The task is to find the strain along [0001] under uniaxial stress at which the volume per atom of TiSiC2 (P6_3mc) reaches 11.481 Å³, within 0.008 Å³. This is answered by calculations with PBEsol in VASP. A run may be performed at each of the settings -1.6, -0.8, 0, +0.8 and +1.6 %, but at no other setting.

A first run is made at 0 %. It gives 11.558 Å³. The result so far is too high, and since stretching a crystal usually gives it more volume, the setting −1.6 % is the appropriate next step. It gives 11.476 Å³. This lies within the tolerance of the target value, and no further runs are needed. By interpolation between the runs, a value of exactly 11.481 Å³ corresponds to about −1.502 %.